The biaxial strain in the (001) plane is sought at which Pb7Te6Se (C2/m) has a mean nearest-neighbour distance of 3.1501 Å, with a tolerance of 0.0020 Å. Calculations with PBEsol in VASP decide the question. The set of permitted settings is restricted to -0.8, 0, +0.8 and +1.6 %.

A first calculation at 0 % returns 3.1625 Å.

Present result: too high. Relevant relation: stretching a crystal usually moves its atoms apart. Next setting: -0.8 %. Result at -0.8 %: 3.1491 Å.

The deviation from 3.1501 Å is within the tolerance. The search is complete after two runs.

Linear interpolation between the runs places the exact value of 3.1501 Å at about -0.740 %.